## Finding a wanted minimum optical phonon frequency among crystals of space group P3m1

We search 11 crystals of space group P3m1 for one with a minimum optical phonon frequency of 21.0 cm⁻¹, within 3.0 cm⁻¹. Each candidate is calculated in turn with PET-OMat-S in UPET 0.3.1. Here are the bulk moduli of the candidates, from calculations done before.

```
candidate     bulk modulus (GPa)
Al3CoPt4                  170.25
HfMoN                     216.73
MnCuSe2                    59.43
GaTlAsP                    51.41
In2Ni2Cu                  102.82
K3NaHg8                    14.43
CdSnP2                     50.67
Fe3Co7                     98.77
Nb4WCN4                   313.28
MnFe2Co7                   78.79
Al4In4Sb5As3               46.16
```

Earlier results for crystals of space group P3m1 show that those with a higher bulk modulus mostly have a higher minimum optical phonon frequency. This guides the choice of candidates.

1. The first candidate is MnFe2Co7, and its minimum optical phonon frequency comes out as 44.1 cm⁻¹.
2. Too high, so we pick a lower bulk modulus. For K3NaHg8, with 14.43 GPa, we get 18.1 cm⁻¹.

This crystal is the one we were looking for.